### Solution sheet: band gap of crystals that contain cadmium

Goal: a band gap of 1.14 eV, within 0.06 eV. Candidates: 12 crystals that contain cadmium. Method: HSE03 in VASP 6.6.1, one candidate per run. The geometries used here were relaxed with another method, r2SCAN.

For every candidate, the mean atomic mass is already available:

```
candidate   structure  mean atomic mass (u)
ZnCdBi4O12         Pm                  67.0
Cd4TeSe2S          Cm                  95.9
ZnCdSe2        Pmn2_1                  83.9
Mg2ZnCdO4      P4/mmm                  36.3
Cd2PCl           P3m1                  72.8
HgCdTe2        P4/mmm                 142.1
BaCd2Sb2        P-3m1                 121.1
ZnCdTe2           R3m                 108.2
CdHg4Te4Se        I-4                 150.4
HgCdSe2        P4/mmm                 117.7
ZnCdHgTe3        Imm2                 126.9
CdTe        rock salt                 120.0
```

Earlier results for crystals that contain cadmium show that a higher mean atomic mass mostly goes with a smaller band gap. We use this to choose.

CdHg4Te4Se is calculated first. Its band gap is 0.00 eV. That is too low. So a crystal with a lower mean atomic mass is next: Cd4TeSe2S, with 95.9 u. It gives 1.13 eV. The result meets 1.14 eV. This is the crystal we sought, found after two runs.